**Identification of a crystal with a prescribed density of states near the Fermi level among crystals that contain nitrogen**

Which of 9 crystals that contain nitrogen has a density of states near the Fermi level of 0.398 states/eV per atom, to within 0.010 states/eV per atom, is determined by calculating one candidate after another with PBE in CP2K. Prior to these calculations, all structures had been relaxed with rev-vdW-DF2.

The candidates are listed below together with their mean atomic masses, which are known in advance.

<table>
<tr><th>candidate</th><th>mean atomic mass (u)</th></tr>
<tr><td>Al2B2AsN3 (Pmm2)</td><td>24</td></tr>
<tr><td>Al2B2PN3 (Pmm2)</td><td>19</td></tr>
<tr><td>NbIN (P-6m2)</td><td>78</td></tr>
<tr><td>AgPNCl (R3m)</td><td>47</td></tr>
<tr><td>ZnNiN2Cl2 (Amm2)</td><td>37</td></tr>
<tr><td>In2B2PN3 (Pmm2)</td><td>41</td></tr>
<tr><td>ZnSiN2 (P-6m2)</td><td>30</td></tr>
<tr><td>Ga2B2PN3 (Pmm2)</td><td>29</td></tr>
<tr><td>Ga2In2SbN3 (P3m1)</td><td>67</td></tr>
</table>

Candidates were chosen with reference to earlier results for crystals that contain nitrogen, which show that a higher mean atomic mass mostly goes with a higher density of states near the Fermi level. The search is started with ZnNiN2Cl2, which gives 0.418 states/eV per atom. Since the value is too high, the search moves to a lower mean atomic mass. For ZnSiN2, with 30 u, 0.394 states/eV per atom is obtained. This crystal is thus the one sought, and no further candidates were calculated. In total, two runs were made.